# Finding the share of S replaced by Se that gives YS (rock salt) its wanted lattice parameter b

At which share of S replaced by Se does the lattice parameter b of YS (rock salt) reach 3.925 Å, within 0.008 Å? Calculations with PBEsol in GPAW answer this. The available runs use 0, 33.3, 66.7 and 100 %, and nothing lies in between.

The first run, at 100 %, gives 4.026 Å.

The search starts at the end of the available range, but the value there is too high. As a result, every remaining candidate lies on one side, and 33.3 % comes next. It yields 3.922 Å.

This meets the target of 3.925 Å within the tolerance, after two runs in total.

Between the runs, the value would equal 3.925 Å exactly at about 35.2 %.